### Finding the biaxial strain in the (0001) plane that sets the strain normal to the plane of In6As5N (P31m)

Here the biaxial strain in the (0001) plane is varied until the strain normal to the plane of In6As5N (P31m) lies within 0.200 % of -1.795 %. Every run uses GFN1-xTB and the program tblite. We are restricted to the settings -2.4, -1.2, +1.2 and +2.4 %, since runs are possible at these and at no others.

The opening run is made at -2.4 %, and it returns 1.999 %. Our value is too high at this stage. Since a crystal that is stretched in a plane usually gets thinner across it, the next setting to try is -1.2 %, and it gives 0.977 %. Drawing a straight line through the two most recent results, we expect the target near +2.1 %. We therefore run at +2.4 %, the closest setting to hand, and obtain -1.848 %. This is within the tolerance, so the search stops here.